For ZnO (wurtzite), the strain along [0001] under uniaxial stress was sought at which the volume per atom equals 11.527 Å³, within 0.007 Å³. The answer was obtained from PET-OMAD-S+D3(BJ) calculations in UPET. Only -2, -1, 0, +1 and +2 % are available as settings for these runs.

A first run was made at +2 % and gave 11.665 Å³. So far the value is too high. The next setting, +1 %, was picked on the side indicated by the fact that stretching a crystal usually gives it more volume, and it gave 11.632 Å³.

A straight line through the last two runs reaches the target at about -2.2 %. The nearest available setting, -2 %, was run next and gave 11.526 Å³. This agrees with the target of 11.527 Å³ within the tolerance. In total, three runs were made.